In this example we wanted to know at which pressure the lattice parameter a of AlGa3B2N6 (Cm) reached 11.1055 Å, within 0.0090 Å. We answered this with MACE-MPA-0 calculations in MACE 0.3.16. We could only run calculations at 0, 2.5, 5 and 10 GPa, so we limited the search to these settings.

We began with a run at 2.5 GPa, which gave 11.1244 Å.
We were too high at this stage. Since pressure usually shortens the lattice parameters, we moved to 5 GPa, on the side that should correct this. That run gave 11.0814 Å.
The search ended without a setting that worked. The target of 11.1055 Å lay between the results for 2.5 GPa and 5 GPa, which were neighbours among the available settings, but neither result was within the tolerance. The closer one was 2.5 GPa, with 11.1244 Å. A straight line between the two results reached the target at about 3.6 GPa.